Target: a lattice parameter a of 4.9824 Å for AlN (zinc blende), within 0.0600 Å. The setting varied is share of N replaced by P, and each run is carried out with PBE in SIESTA. The permitted settings are fixed at 0, 25, 50, 75 and 100 %, and no other values can be requested.

The search begins with a run at 0 %. The result is 4.4089 Å.

With the first run at the limit of the range giving too low a value, the remaining settings all lie on one side of it. Of these, 25 % is taken next. The result is 4.6991 Å.

A linear estimate from the last two results puts the target at roughly 49 %, so the next run is at 50 %. It gives 4.9614 Å.

That is within the tolerance of the target value, and no further runs are needed.